The goal is an estimated Vickers hardness of 4.62 GPa, within 0.09 GPa. There are 13 crystals of space group R3m to choose from, and each is calculated with PBEsol in the unnamed code only when needed. Before starting, look at the bulk modulus of the candidates, which earlier calculations provide:

```
candidate    bulk modulus (GPa)
Al3GaInAs5                67.60
Al4GaSb5                  53.40
GaInAsP                   65.48
AlGa4As5                  69.83
GaIn6Sb7                  43.73
Al3GaInSb5                50.72
Ga5SbAs3P                 66.36
GaBP2                    111.43
AlGa4Sb5                  52.06
AlIn4P5                   70.21
Ga4BSb2As3                68.57
Ga2In3As3P2               63.61
AlGa2In2P5                76.19
```

For crystals of space group R3m, the bulk modulus and the estimated Vickers hardness mostly rise together in earlier results, with a higher bulk modulus going with a higher estimated Vickers hardness. The choice below follows this.

As a first candidate, Al3GaInAs5 gives 5.57 GPa.

Too high. A lower bulk modulus is needed, so Ga2In3As3P2 (63.61 GPa) is next, giving 4.98 GPa.

That is too high, so the next candidate should have a lower bulk modulus: AlGa4Sb5, with 52.06 GPa. It gives 4.66 GPa.

That is within the tolerance, so this crystal is the answer, found after three runs.